**Pressure as a means of setting the band gap of In4I2BrCl (Cm)**

This entry records the search for the pressure at which the band gap of In4I2BrCl (Cm) reaches 1.256 eV, within 0.010 eV. Each run is an HSE06 calculation performed in the unnamed plane-wave code. The crystal structures had been relaxed with PBEsol before these calculations were performed. Calculations are available only at the following settings: 0, 0.5, 1 and 1.5 GPa.

At 0 GPa, the initial calculation yields 1.360 eV.

At the extreme setting used first, the value was too high. This leaves only the settings on one side to be tried. The run at 0.5 GPa gives 1.249 eV.

This is close enough to the target of 1.256 eV to satisfy the tolerance. The search therefore ends, having required two runs.

If the runs are interpolated, a value of precisely 1.256 eV corresponds to a setting of approximately 0.468 GPa.